## Identifying a crystal with the required effective electron mass among crystals that contain yttrium

Among 11 crystals that contain yttrium, which one has an effective electron mass of 0.537 mₑ, to within 0.010 mₑ? Candidates are calculated one after the other with PBE in VASP 6.6.1.

The table below lists the previously calculated minimum direct gap for each of the candidates.

| candidate | structure | minimum direct gap (eV) |
|---|---|---|
| LuYAl2O6 | Pm | 3.8 |
| Y2Sc3In2N7 | Imm2 | 1.0 |
| YGaPbO4 | I4mm | 1.6 |
| CaY2S4 | spinel | 2.5 |
| Y4Sc2InBN8 | Pm | 1.2 |
| YAlO3 | I4/mcm | 3.7 |
| Y2GaN3 | P3m1 | 0.9 |
| YAlGaN3 | Imm2 | 1.4 |
| Y2Sc4InN7 | R3m | 1.0 |
| Y2ScInN4 | Pmmm | 0.6 |
| Y2Sc3GaN6 | Cm | 0.8 |

Among crystals that contain yttrium, a larger minimum direct gap has mostly been found together with a larger effective electron mass in earlier results, and the search is directed accordingly.

The search begins with Y2Sc3GaN6. Its effective electron mass is calculated to be 0.272 mₑ.

Since the result falls short of the target, the next candidate should have a larger minimum direct gap. CaY2S4, at 2.5 eV, is selected and yields 0.535 mₑ.

This is the crystal that was sought, and the search concludes here.